The task is to find, among 14 crystals of space group I4_1/amd that contain silicon, one with a volume per atom of 24.6 Å³ to within 0.5 Å³. Candidates are calculated one by one with PBE in VASP.

For all candidates the mean atomic mass is available in advance:

```
candidate  mean atomic mass (u)
TaSi2                     79.04
SiC2                      17.37
WSi4                      59.24
SiS4                      31.27
SiO2                      20.03
RuSi4                     42.68
AuSi2                     84.38
PdIrSi4                   68.50
HfSiO4                    45.10
ZrSiO4                    30.55
ZrSi2                     49.13
Si2Ge                     42.93
Si2P                      29.05
Be2Si                     15.37
```

Earlier results for crystals of space group I4_1/amd that contain silicon show that those with a higher mean atomic mass mostly have a larger volume per atom. This guides the choice of candidate. The first calculation, for PdIrSi4, yields 15.9 Å³. The value lies below the target, so AuSi2, whose mean atomic mass of 84.38 u is higher, is calculated next, giving 24.3 Å³. This crystal meets the target within the tolerance and is the one sought, found after two runs.